Among 10 crystals of three elements, a crystal with a Fermi velocity of 3.99 ×10⁵ m/s, within 0.20 ×10⁵ m/s, is sought. The candidates are calculated individually with PBEsol in VASP 6.6.1. Values of the mean nearest-neighbour distance, known from earlier calculations, are listed for all candidates below.

```
candidate  structure  mean nearest-neighbour distance (Å)
CuScO2         P-6m2                                 2.09
Fe2GeP         P-6m2                                 2.28
TaNbC2          Imm2                                 2.26
BaPtSn         P-6m2                                 2.95
RuWSi2       Heusler                                 2.58
NbWC            P3m1                                 2.13
ScGa2Mo         Pmm2                                 2.76
TiCo2W        P4/mmm                                 2.56
Li2CuBi      Heusler                                 2.77
Tl2BiSb       P4/mmm                                 3.35
```

Previous calculations on crystals of three elements show that a higher Fermi velocity is mostly found together with a larger mean nearest-neighbour distance. The next candidate is chosen with this in mind.

Calculation begins with RuWSi2, which gives 4.74 ×10⁵ m/s.

Since the value exceeds the target, the next candidate has a smaller mean nearest-neighbour distance. This is Fe2GeP (2.28 Å), which yields 2.19 ×10⁵ m/s.

A linear estimate places the target at a mean nearest-neighbour distance of about 2.49 Å. The closest remaining choice, TiCo2W with 2.56 Å, returns 2.95 ×10⁵ m/s.

The search is concluded without success. On the evidence so far, and following the rule that directed the search, a mean nearest-neighbour distance between 2.56 Å and 2.58 Å would be required. No candidate yet untried lies in that interval. The result nearest to it was 4.74 ×10⁵ m/s, obtained for RuWSi2.